Which of 10 crystals that contain silicon has an effective hole mass of 2.47 mₑ, to within 0.10 mₑ? The effective hole mass is calculated with vdW-DF2 in SIESTA 5.4.2, one candidate at a time. It should be borne in mind that the atomic positions and cell shapes come from a prior relaxation with PBEsol.

From earlier calculations, the band gap of each candidate is already known, as listed below.

| candidate | structure | band gap (eV) |
|---|---|---|
| Sc2GaInSi4O14 | C2 | 3.83 |
| SiSn3O8 | R-3 | 1.20 |
| SnSiO4 | I4_1md | 2.37 |
| SiGe | Imm2 | 0.68 |
| HfSiGe2O8 | C2/m | 2.21 |
| Si6Ge7Sn | R3 | 0.79 |
| TiSiO4 | I4_1md | 1.56 |
| MgZnSi2N4 | Pc | 3.90 |
| Hf3Si3N8 | P-6 | 2.47 |
| TiSi3C4 | P3m1 | 1.15 |

In earlier results for crystals that contain silicon, those with a larger band gap have mostly had a larger effective hole mass, so we choose candidates with this in mind.

Take Hf3Si3N8 first. Its calculated effective hole mass is 3.62 mₑ. That is too high, so we turn to a crystal with a smaller band gap: SiSn3O8, whose band gap is 1.20 eV. It gives 2.53 mₑ. With this result we have found the crystal sought, and the search ends.